### Finding a target maximum zone-centre phonon frequency without LO shift for ZrHf2TiO8 (Cmmm) by varying the biaxial strain in the (010) plane

Here we search for the biaxial strain in the (010) plane that gives ZrHf2TiO8 (Cmmm) a maximum zone-centre phonon frequency without LO shift of 805.9 cm⁻¹, with a tolerance of 5.0 cm⁻¹, by running PBEsol calculations in VASP. Runs are available at -2.4, -1.2, 0, +1.2 and +2.4 % and at no other settings.

Our starting point is 0 %, which gives 792.2 cm⁻¹. The value is below the target, but a single run does not show the direction. A second run at +1.2 % gives 776.4 cm⁻¹. A linear estimate from the last two runs points to about −1.0 %. The nearest setting available is −1.2 %, and there the result is 814.9 cm⁻¹. None of the available settings gives a result within the tolerance. The target of 805.9 cm⁻¹ falls between the results for −1.2 % and 0 %, which are neighbours. The closest is −1.2 %, with 814.9 cm⁻¹. Linear interpolation between the two results suggests the target would be met at about −0.7 %.